The question is at which strain along [110] under uniaxial stress the mean nearest-neighbour distance of AlSb (zinc blende) reaches 2.654 Å, within 0.001 Å. I answered it with PBEsol calculations in Quantum ESPRESSO. Runs are restricted to the following settings: -3, -1.5, 0, +1.5 and +3 %.

The first run is at 0 % and gives 2.665 Å. So far the value is too high. The next setting follows from the fact that stretching a crystal usually moves its atoms apart, which points to -3 %. Its result is 2.643 Å. A linear estimate from the last two points puts the target near -1.5 %. The closest setting that can be run is -1.5 %, and it gives 2.654 Å. That meets the target within the tolerance, and the search ends there.